To find the share of Se replaced by S at which ZrHfSnSe6 (single layer) has a film height of 3.12 Å (within 0.01 Å), I ran a series of PET-OMat-S calculations with UPET 0.3.1. We can run the calculation at 0, 16.7, 66.7, 83.3 and 100 % and at no other setting.

Starting at 66.7 %, the calculation yields 3.20 Å. That is higher than wanted. To find out in which direction to move, a second run was done at 0 %, with the result 3.37 Å. Following a linear estimate based on the last two runs, the target lies near 98 %. The nearest available choice, 100 %, gives 3.10 Å. With the target bracketed by 66.7 % and 100 %, a run at 83.3 % between them comes out at 3.12 Å. The result is within the tolerance, which ends the search after four runs.